This section determines the biaxial strain in the (001) plane that brings the effective hole mass of HfSi5N8 (Pm) to 1.19 mₑ, to within 0.01 mₑ, using PBEsol as implemented in Quantum ESPRESSO. Calculations are available only at the settings 0, +1.2, +2.4 and +3.6 %.

At +1.2 %, the first calculation yields 1.13 mₑ. A second point is needed, as the value is too low but one run cannot show which way to go. At 0 %, the result is 1.19 mₑ. The target is met at 0 %, where the calculation gives 1.19 mₑ. This took two runs.